For GaP (zinc blende), the thickness of a film with (110) faces is sought at which the electron affinity comes to 3.53 eV (within 0.02 eV). The runs use PBE0@PBE in GPAW. Relaxation of the structures was done first, with PBE. Only the settings 3.9, 7.8, 11.7 and 15.6 Å are available for runs.

The search starts at 11.7 Å, which gives 3.58 eV. Since the value is too high and the direction is not yet known, the next run is at 15.6 Å. It gives 3.60 eV.

That step went the wrong way. At 3.9 Å, on the other side, the result is 3.09 eV. The runs at 3.9 Å and 11.7 Å bracket the target. A run at 7.8 Å, between them, gives 3.54 eV. The target 3.53 eV is met within the tolerance, and the search ends.